To identify, among 8 crystals of space group Pbam that contain oxygen, a crystal with a band gap of 2.697 eV to within 0.060 eV, PBEsol calculations in Quantum ESPRESSO 7.5 are carried out for one candidate after another.

The volume per atom of every candidate is already known from previous calculations. The values are as follows.

```
candidate,volume per atom (Å³)
Mg2SiO4,8.857
Ca2SnO4,12.909
PbZrO3,14.134
Ba2PbO4,17.680
K5AuI2O2,27.000
Nb2O5,17.244
Ta2O5,17.251
Sr2PbO4,15.456
```

In earlier results for crystals of space group Pbam that contain oxygen, the volumes per atom and band gaps have mostly moved in opposite directions, a larger volume per atom usually meaning a smaller band gap. The selection follows this pattern. We begin with Mg2SiO4, which gives 4.569 eV. To lower the result, a candidate with a larger volume per atom is needed, and Ba2PbO4 (17.680 Å³) is calculated next, giving 1.219 eV. Of the candidates not yet calculated, PbZrO3, with a volume per atom of 14.134 Å³, lies nearest to the linear estimate of 13.787 Å³. It gives 2.694 eV. The target of 2.697 eV is matched to within the tolerance, and the search among the crystals stops here.